For 12 crystals of space group P4/mbm, the formation energy is computed one by one with MACE-MPA-0 using MACE 0.3.16, until a value of −0.64 eV/atom within 0.10 eV/atom is found.

The mean nearest-neighbour distance of each candidate is known from earlier calculations and is listed in the following table.

```
candidate  mean nearest-neighbour distance (Å)
La2MgCu2                                2.9087
Sr2ZrSnO6                               2.1940
CsGeI3                                  3.2572
SrZrO3                                  2.2233
SrHfO3                                  2.1987
La2CdRh2                                2.9230
Al3Ge2                                  2.7101
SnPbO3                                  2.1985
SrTiO3                                  2.1248
La2InNi2                                2.8194
Zn3Ge2                                  2.6408
NaNbO3                                  2.1175
```

In earlier results for crystals of space group P4/mbm, the mean nearest-neighbour distance and the formation energy mostly rise together: a larger mean nearest-neighbour distance is accompanied by a higher formation energy. The choice of candidates follows this trend. The search is begun with SrZrO3, for which −3.39 eV/atom is obtained. Too low a value calls for a larger mean nearest-neighbour distance, and La2CdRh2, with 2.9230 Å, is calculated next, yielding −0.68 eV/atom. The target, −0.64 eV/atom, is met by this crystal, which is therefore the one sought.